Matching the volume per atom of Cd4Te3Se (P-43m) to a goal through the biaxial strain in the (111) plane

At what biaxial strain in the (111) plane does the volume per atom of Cd4Te3Se (P-43m) come to 31.8 Å³, within 0.1 Å³? Calculations with LDA in VASP 6.6.1 answer this. The available settings are limited to -3, -1.5, 0, +1.5 and +3 %.

The first calculation is done at -1.5 %. It comes out at 31.1 Å³.

Our current value is too low, and stretching a crystal usually gives it more volume. The search therefore moves to 0 %, which gives 31.6 Å³.

That moved toward the target without reaching it. The next run is further on, at +1.5 %, and gives 32.1 Å³.

Between the neighbouring settings 0 % and +1.5 %, the results bracket the target of 31.8 Å³, but neither lies within the tolerance. So no available setting works here. The nearest is 0 %, giving 31.6 Å³, and a straight line between the two results suggests the target would be met at about +0.6 %.